To find the biaxial strain in the (001) plane giving WMoO6 (P4/nmm) an in-plane stress of -3.816 GPa (tolerance 0.400 GPa), a series of r2SCAN calculations was run in VASP. Calculations are available only at the following settings: -1, -0.5, +0.5 and +1 %.

The search starts at +1 %, with a result of 4.353 GPa. So far the value is too high. It is known that more stretching needs more tensile stress. The next setting is therefore +0.5 %, which gives 2.208 GPa.

The linear estimate is -0.90 %. The next run is therefore at -1 %, and it gives -4.053 GPa. This is within the tolerance, and the search ends.

The following table lists all runs in chronological order.

```
strain (%),in-plane stress (GPa)
1,4.353
0.5,2.208
-1,-4.053
```